The aim is to find the pressure at which Cu3Ag3SnSb (Pmm2) has a lattice parameter b of 5.664 Å, to within 0.010 Å. Calculations were performed with PBE using VASP 6.6.1. The search is restricted to the computed settings, namely 0, 4, 8 and 16 GPa.

At 0 GPa, the initial calculation yields 5.918 Å. As pressure usually shortens the lattice parameters, and the value obtained so far was too high, the search continued with 4 GPa. The result was 5.834 Å. The last step moved in the right direction but not far enough. The next run, at 8 GPa, gives 5.767 Å. From the last two points, a linear estimate puts the target at roughly 14.1 GPa. The nearest setting is 16 GPa, where the result is 5.660 Å. The search therefore ends, having required four runs in total.